# Finding the strain along [001] under uniaxial stress at which ScAlN2 (C2/m) reached a chosen maximum zone-centre phonon frequency without LO shift

The question was at which strain along [001] under uniaxial stress ScAlN2 (C2/m) would have a maximum zone-centre phonon frequency without LO shift of 717.70 cm⁻¹, to within 1.00 cm⁻¹. Calculations with PBEsol in the unnamed plane-wave code were used to answer it. We were able to run the calculations at -3, -2, -1 and 0 % and at no other settings.

A first run was made at -3 %. It gave 735.85 cm⁻¹.

With the first result too high at the outermost setting, only one direction was left to search. I then ran -2 %, and it gave 726.87 cm⁻¹.

A linear estimate based on the last two runs gave about -1.0 %. The run at the nearest available setting, -1 %, gave 718.40 cm⁻¹.

This met the target of 717.70 cm⁻¹ within the tolerance, so the search was complete.